At which biaxial strain in the (001) plane does the mean nearest-neighbour distance of GaInP2 (Pmn2_1) reach 2.4232 Å, within 0.0010 Å? MACE-MPA-0 calculations in MACE answer this. The entries for this crystal cover -2.25, -1.5, -0.75 and 0 % and no other settings.

First run: 0 %, giving 2.4310 Å. So far the value is too high. It is known that stretching a crystal usually moves its atoms apart. Accordingly −1.5 % is tried next and yields 2.4202 Å. A straight line through the last two runs reaches the target at about −1.08 %. The nearest available setting, −0.75 %, gives 2.4254 Å. Neither −1.5 % nor −0.75 %, two neighbouring settings, gives a result within the tolerance, although the target of 2.4232 Å lies between them. Setting −0.75 % is closer, with 2.4254 Å. The target would be reached at about −1.07 % on a straight line between the two.